## Finding the biaxial strain in the (0001) plane that gives TaNb2C3 (P-3m1) a target strain normal to the plane

At what biaxial strain in the (0001) plane does TaNb2C3 (P-3m1) reach a strain normal to the plane of -0.908 %, to within 0.100 %? To find out, we run PBE calculations in GPAW at several settings. The set of settings that can be run is fixed to -1.6, -0.8, +0.8 and +1.6 %.

Our first setting is +0.8 %, which gives -0.554 %. So far the value is too high, and a crystal that is stretched in a plane usually gets thinner across it. That points to +1.6 % as the next setting, and it gives -1.140 %. Between +0.8 % and +1.6 %, two adjacent settings, the result crosses -0.908 %, but neither lands within the tolerance. The nearest result is -1.140 %, from +1.6 %. Interpolating linearly between them gives an estimate of about +1.28 %.